## Crystals of four elements: selection by mean nearest-neighbour distance

Goal: among 13 crystals of four elements, find one with a mean nearest-neighbour distance of 2.1967 Å, within 0.0300 Å. Mean nearest-neighbour distance is calculated one candidate at a time with r2SCAN in the unnamed plane-wave code. Mean atomic mass, already available, per candidate:

```
candidate    structure  mean atomic mass (u)
LuCuSeS         I4_1md                  87.4
MgCd2CoO4         P3m1                  46.5
GeSn2Te2Se2       C2/m                 103.3
SrTa2PbO6        Fm-3m                  75.3
NbAlRhMo          P4mm                  79.7
Sc6AlGa3N10       Amm2                  32.3
TaAlMoC         P6_3mc                  79.0
Y2TaN3O           Immm                  59.5
ZnBe2CdTe4          Cm                  88.3
AlGa3Bi3As        Pmm2                 117.3
Al2Ga4P5N           C2                  41.8
K4Na2MnCl8      I4/mmm                  36.1
Al6Co2RhRu3       Cmmm                  57.2
```

Among crystals of four elements, earlier results link a higher mean atomic mass to a larger mean nearest-neighbour distance in most cases. The search uses this to pick the next candidate.

1. Starting point MgCd2CoO4, result 2.0346 Å.
2. Result too low. Next candidate Y2TaN3O, mean atomic mass 59.5 u, higher than before. Result 2.0625 Å.
3. This lies below the target. A crystal with a higher mean atomic mass is tried next: SrTa2PbO6, at 75.3 u. The result is 2.1883 Å.

This crystal is the one the search was looking for.